The question is at which pressure the lattice parameter a of Pb4SeS3 (R-3m) reaches 4.2606 Å, within 0.0060 Å. Calculations with PW91 in SIESTA 5.4.2 are used to answer it. No settings other than 0, 1.5, 3 and 6 GPa can be run.

The first setting tried is 0 GPa. It gives 4.2995 Å. Because pressure usually shortens the lattice parameters, the search can respond to a value that is too high in a definite way. It continues with 1.5 GPa. That run gives 4.2617 Å. This lies within the tolerance of the target, and the search ends.